## Setting the biaxial strain in the (100) plane to hit a target density for Pt2Si (I4/mmm)

The density of Pt2Si (I4/mmm) should come to 14.99 g/cm³, within 0.02 g/cm³. I searched for the biaxial strain in the (100) plane that does this, using r2SCAN+D3(BJ)-ATM+SOC in the unnamed plane-wave code. Keep in mind that the settings are limited to 0, +1.2, +2.4 and +3.6 %.

The first run, at +2.4 %, gave 14.87 g/cm³. The value is too low. From physics, stretching a crystal usually lowers its density. So the next run uses +1.2 %. The result is 14.99 g/cm³. This lies within the tolerance of the target. The search took two runs.